Target: a band gap of 1.03 eV for Na3P (ReO3 type), within 0.03 eV. Setting: share of Na replaced by Ag. Method: OFR2 in VASP. Before these calculations, all structures had been relaxed with r2SCAN. Calculations are available only at 0, 22.2, 55.6, 77.8 and 100 %.

The search begins at 22.2 %, with a result of 0.40 eV. Too low so far. With one run, the way is unclear. We test 77.8 %, which gives 0.83 eV. This moves toward the target but falls short. At 100 %, further on, the result is 1.05 eV. The tolerance is met, and the search ends here.